# Selecting one of the crystals that contain strontium by its band gap

We search 10 crystals that contain strontium for a band gap of 5.348 eV within 0.200 eV. The band gap of each candidate is calculated separately with RPBE in SIESTA. Before these calculations, the structures were relaxed with PBE. The mean atomic mass is available for all candidates and appears in the following table.

```
candidate	structure	mean atomic mass (u)
BaSrRu2O6	P4/mmm	52
BaSrIn4As4	P-3m1	98
BaSrGe2S6	P-6m2	56
BaSr2P2O8	R-3m	39
Sr2ZrSnO6	Amm2	48
SrRuO3	I4/mcm	47
Sr3Hf2SnO9	P4/mmm	59
SrHfAl2O6	Imm2	42
Ba2SrTi3O9	P4mm	43
BaSrNb2O6	P4/mmm	51
```

Earlier results are available for crystals that contain strontium. They show that the band gap mostly falls as the mean atomic mass rises, so a higher mean atomic mass points to a smaller band gap. This guides the selection.

The first candidate is BaSrNb2O6, with a band gap of 0.000 eV. Since the value is too low, BaSr2P2O8 is taken next for its lower mean atomic mass of 39 u. The result is 5.481 eV. This crystal meets the target within the tolerance. The search is complete.